## Search of crystals that contain lead for a wanted Debye temperature

The question was which of 14 crystals that contain lead has a Debye temperature of 386.15 K, within 10.00 K. The Debye temperature was calculated with PBE in the unnamed plane-wave code, for one candidate at a time. Below, each candidate is given with its mean atomic mass, which was known in advance.

| candidate | structure | mean atomic mass (u) |
|---|---|---|
| Ca4SnPbO8 | P2/m | 44 |
| ZrTi2Pb3O9 | Cmm2 | 64 |
| BaSrPb2O6 | Cmmm | 74 |
| Ge3PbTeSe3 | Cm | 99 |
| HfTiPb2O6 | P4mm | 74 |
| Sr2MgNb2PbO9 | P-3m1 | 49 |
| HfPbO3 | cubic perovskite | 87 |
| CdPb2TeSe2 | Immm | 135 |
| Ti2CdPb | Pmmm | 104 |
| SrZr2PbO6 | Pmm2 | 57 |
| GaPb2SbO6 | P4/mmm | 70 |
| InPt5Pb | P4/mmm | 185 |
| CdPb4Te2Se3 | Cm | 143 |
| ZnPb | CsCl type | 136 |

The candidates were chosen with the help of earlier results for crystals that contain lead, in which a higher mean atomic mass mostly goes together with a lower Debye temperature.

For InPt5Pb, the first candidate, the Debye temperature came out as 218.05 K. Too low a result was obtained, and the next candidate, CdPb2TeSe2, was picked for its lower mean atomic mass of 135 u. Its result is 169.08 K. The rule of thumb did not hold for CdPb2TeSe2: its result lies further from the target. So more than the mean atomic mass counts, and further candidates were calculated. To bring the result up, ZrTi2Pb3O9 was taken next, as its mean atomic mass of 64 u is lower. It gave 284.93 K. To bring the result up, Ca4SnPbO8 was taken next, as its mean atomic mass of 44 u is lower. It gave 453.18 K. From a straight line through the last two results, a mean atomic mass of about 52 u would be needed. Sr2MgNb2PbO9, with 49 u, is the closest of those left and gave 488.08 K. Against the rule of thumb, Sr2MgNb2PbO9 took the result further from the target. Evidently the mean atomic mass is not the only thing that matters, and the search went on. To bring the result down, SrZr2PbO6 was taken next, as its mean atomic mass of 57 u is higher. It gave 384.30 K. This lies within the tolerance, and the search was stopped after six runs, with this crystal as the result.